Calculations with PBEsol in CP2K 2026.2 are used to locate the pressure at which the lattice parameter a of Al3Co2Ag (Cm) reaches 9.10 Å to within 0.01 Å. Runs are limited to 0, 1.5, 3 and 4.5 GPa, and no intermediate settings are available.

At 4.5 GPa, the starting point, the result is 9.04 Å. Physically, pressure usually shortens the lattice parameters. As the value so far is too low, the next run was made with 3 GPa, which yields 9.07 Å. Drawing a straight line through the two most recent points gives about 1.5 GPa for the target. The closest setting we can use is 1.5 GPa, and it yields 9.10 Å. With this, the target of 9.10 Å is met within the tolerance, and the search stops here.